Using MACE-MPA-0 in MACE, I calculate the maximum zone-centre phonon frequency without LO shift of 12 crystals of space group Amm2 one at a time until one gives 906 cm⁻¹ within 20 cm⁻¹.

I list below the mean nearest-neighbour distance of each candidate, as known from earlier calculations.

<table>
<tr><th>candidate</th><th>mean nearest-neighbour distance (Å)</th></tr>
<tr><td>CrMoTeO9</td><td>1.8569</td></tr>
<tr><td>TaRuW</td><td>2.6898</td></tr>
<tr><td>Hf3NbO8</td><td>2.0388</td></tr>
<tr><td>BaSrHf2O6</td><td>2.2133</td></tr>
<tr><td>TaCr2CN2</td><td>2.0759</td></tr>
<tr><td>ZrHfTi2S8</td><td>2.4943</td></tr>
<tr><td>Fe3CoNiPd</td><td>2.5419</td></tr>
<tr><td>TiAl4Mo</td><td>2.6687</td></tr>
<tr><td>Al3NiPtRh</td><td>2.5467</td></tr>
<tr><td>TaNbTl6O8</td><td>2.1994</td></tr>
<tr><td>MgBe3O4</td><td>1.6689</td></tr>
<tr><td>HfCoSi4</td><td>2.4272</td></tr>
</table>

My choice was guided by earlier results for crystals of space group Amm2. In these, a larger mean nearest-neighbour distance mostly comes with a lower maximum zone-centre phonon frequency without LO shift. The first candidate is BaSrHf2O6, with a maximum zone-centre phonon frequency without LO shift of 705 cm⁻¹. The last result falls short, so I turn to Hf3NbO8, whose mean nearest-neighbour distance of 2.0388 Å is smaller. This gives 673 cm⁻¹. Contrary to the rule of thumb, Hf3NbO8 took the value further from the target. The mean nearest-neighbour distance clearly does not decide everything, and I go on. To bring the value up, I pick MgBe3O4, with a smaller mean nearest-neighbour distance (1.6689 Å), and get 898 cm⁻¹. So this crystal is the one I was looking for, found after three runs.